Among 15 crystals that contain tantalum, a crystal with a basal-plane Drude plasma energy of 4.4 eV (tolerance 0.1 eV) was sought. Each candidate was calculated in turn with PBEsol in the unnamed code. Previously calculated volumes per atom of the candidates are listed below.

```
candidate  structure  volume per atom (Å³)
TaSiGe        P4/nmm                15.140
TaNbN2         P-3m1                10.621
HfTaC2         P-3m1                12.186
TaV2CN2         P3m1                 9.378
Ta2MoN3          P-6                11.026
Ti2Ta3        I4/mmm                17.090
HfTaVN3          P-6                10.785
Ta2W           P-3m1                16.874
Ta2NbCN2        P3m1                10.833
TiTaRe2         P4mm                15.397
HfTaCu2        P-6m2                15.685
Ta2VMo3       P4/mmm                15.574
TaGe3         I4/mmm                16.777
TaVSi         P4/nmm                15.208
TaAlNiCu        P4mm                13.195
```

Earlier results for crystals that contain tantalum showed that those with a larger volume per atom mostly had a higher basal-plane Drude plasma energy. This trend was used to choose the next candidate. A first calculation for HfTaVN3 returned 2.9 eV. The value was below the target. TaAlNiCu followed, with a larger volume per atom of 13.195 Å³, and yielded 6.6 eV. A straight-line estimate through the two latest results pointed to a volume per atom near 11.762 Å³. Among the candidates left, HfTaC2 (12.186 Å³) was closest. Its result was 5.0 eV. The last two results, joined by a straight line, indicated a volume per atom of roughly 11.808 Å³. The next candidate was Ta2MoN3 (11.026 Å³), giving 4.3 eV. This crystal satisfied the criterion, and the search was closed.